This section determines the strain along [001] under uniaxial stress required for BN (Fmm2) to reach a minimum direct gap of 4.42 eV within 0.01 eV. All runs were performed in FLEUR MaX-R8.1 at the LDA (VWN) level. The geometries were taken from an earlier relaxation with rev-vdW-DF2. Only the settings -3, -2, -1 and 0 % can be used for the runs.

The search was started at 0 %, where a value of 4.36 eV was obtained.
The first run was made at the extreme end of the available settings, and its result was too low. Only settings on one side therefore remain, and -2 % was taken next. It gave 4.42 eV.
The target of 4.42 eV is thereby met within the tolerance, and the search was stopped.